At what biaxial strain in its plane does the band gap of WMoTeS3 (single layer) come to 1.233 eV, within 0.030 eV? The runs below, done with PBEsol in VASP, answer this. Keep in mind that we can run it at 0, +0.8, +1.6 and +3.2 %, and at no other setting.

The first run was at 0 %, with a result of 1.453 eV. The first run was at one end of the available settings, and its result came out too high. That leaves only the settings on one side, so the next run used +0.8 %, which gives 1.370 eV.

A straight line through the last two runs reaches the target at about +2.12 %. The nearest setting available is +1.6 %, which gave 1.238 eV. That meets the target within the tolerance, so there was no need to go further. In all, the search used three runs.